For CdHg3I8 (Pmm2), we vary the share of I replaced by Br until the lattice parameter b matches 8.82 Å within 0.02 Å. All runs use MACE-MPA-0+D3(BJ) in MACE 0.3.16. The available settings are limited to 0, 37.5, 62.5, 75 and 100 %.

Our starting point is 100 %, with a result of 8.32 Å. Because the first run already sits at the end of the available range and its result is too low, the search continues on the one remaining side with 75 %, which yields 8.45 Å. A linear estimate from the last two runs places the target near 4 %. We run the closest available setting, 0 %, and obtain 8.81 Å. The search therefore ends after three runs, since the result falls within the tolerance.

All runs from the procedure above appear in the following table in the order we carried them out.

| share replaced (%) | b (Å) |
|---|---|
| 100 | 8.32 |
| 75 | 8.45 |
| 0 | 8.81 |